Target: a surface energy of 1.596 J/m², within 0.040 J/m². Candidates: 11 films with (111) faces. I calculate them one by one with EAM, in LAMMPS.

I start from the mean nearest-neighbour distances calculated earlier for each candidate.

| candidate | crystal structure | film | mean nearest-neighbour distance (Å) |
|---|---|---|---|
| Ag3Pd(111) | Cu3Au type | 9.4 Å | 2.7829 |
| Fe3Pt(111) | Cu3Au type | 10.6 Å | 2.5026 |
| CoPd3(111) | Cu3Au type | 4.5 Å | 2.5896 |
| Fe3Ni(111) | Cu3Au type | 4.0 Å | 2.4390 |
| NiAu3(111) | Cu3Au type | 4.6 Å | 2.6246 |
| AuPd3(111) | Cu3Au type | 9.1 Å | 2.7298 |
| Au(111) | fcc | 14.2 Å | 2.8025 |
| Co(111) | fcc | 14.2 Å | 2.5007 |
| Pt(111) | fcc | 4.6 Å | 2.6074 |
| Al3Ag(111) | Cu3Au type | 7.0 Å | 2.8204 |
| NiAg3(111) | Cu3Au type | 6.8 Å | 2.7447 |

I rely on a trend seen in earlier results for films with (111) faces: a larger mean nearest-neighbour distance usually means a lower surface energy.

1. Starting with Fe3Pt(111): 2.091 J/m².
2. That is above the target. Next is NiAu3(111), with a larger mean nearest-neighbour distance of 2.6246 Å. Result: 1.025 J/m².
3. Linear estimate: the target lies near a mean nearest-neighbour distance of 2.5593 Å. The closest remaining candidate is CoPd3(111) (2.5896 Å), which gives 1.592 J/m².

That matches 1.596 J/m², so the search ends here.